A target volume per atom for W3MoSe4S4 (Pm) and the strain along [010] under uniaxial stress that yields it

Which strain along [010] under uniaxial stress gives W3MoSe4S4 (Pm) a volume per atom of 18.54 Å³? A result within 0.02 Å³ counts as a hit. Runs are made with PBE+D3(BJ) in VASP. The calculations can be done only at -1.5, -0.75, 0, +0.75 and +1.5 %.

We start at 0 %. The result is 18.63 Å³.

Our value is too high. It is known that stretching a crystal usually gives it more volume. This points to −0.75 % as the next setting. With −0.75 %, the value is 18.53 Å³.

The result agrees with 18.54 Å³ within the tolerance. The search ends after two runs.

An interpolation between the runs puts exactly 18.54 Å³ at about −0.675 %.